Adjusting strain along [001] under uniaxial stress to set the density of W2TeO9 (Cmmm)

For W2TeO9 (Cmmm), the strain along [001] under uniaxial stress giving a density of 5.95 g/cm³, within 0.01 g/cm³, was sought. The runs used PET-OMat-S in UPET 0.3.1. Runs were available for -3.6, -2.4, -1.2 and 0 %, and only for these.

A first run was made at 0 %. It gave 5.75 g/cm³. The result up to this point was too low, and stretching a crystal usually lowers its density. The search accordingly moved to -1.2 %, where the value was 5.81 g/cm³. A linear estimate from the last two runs put the target at about -4.0 %. The run was made at -3.6 %, the closest setting available, and gave 5.95 g/cm³. The search ended here, since the result was within the tolerance.